**Required biaxial strain in the (001) plane for a target band gap in MgZnSe2 (P-4m2)**

This memo tracks a search on MgZnSe2 (P-4m2). The biaxial strain in the (001) plane is varied until the band gap is 2.249 eV within 0.010 eV. All runs use r2SCAN in VASP. The run grid is fixed at 0, +0.75, +1.5 and +2.25 %. Points between these settings cannot be run.

We begin at 0 % and get 2.441 eV.
Too high on the first run, which used an end setting. The remaining settings all lie on one side. Next: +1.5 %. Result: 2.316 eV.
A linear estimate puts the target near +2.30 %. The run at +2.25 %, the nearest available, gives 2.250 eV.
This falls within the tolerance, and the search is done.